We want the in-plane stress of ZnCu2GeTe4 (I-4) to come to 0.36 GPa, within 0.08 GPa, and ask which biaxial strain in the (001) plane achieves this. The answer comes from MACE-MPA-0 calculations in MACE. Only the settings -1.6, -0.8, +0.8 and +1.6 % are open to calculation, and no values in between can be tried.

Our first calculation is made at −1.6 %. It gives −0.79 GPa. So far the value is too low. Physics gives a clear hint here: more stretching needs more tensile stress. Following that hint, we move to −0.8 % and obtain −0.39 GPa. A linear estimate from the last two runs puts the target near +0.70 %. The nearest setting we can use is +0.8 %, and it gives 0.39 GPa. The search is finished, since this value is close enough to 0.36 GPa. It took three runs.

Here are all the runs from this section, arranged in the order in which they were performed.

```
strain (%)  in-plane stress (GPa)
−1.6                        −0.79
−0.8                        −0.39
0.8                          0.39
```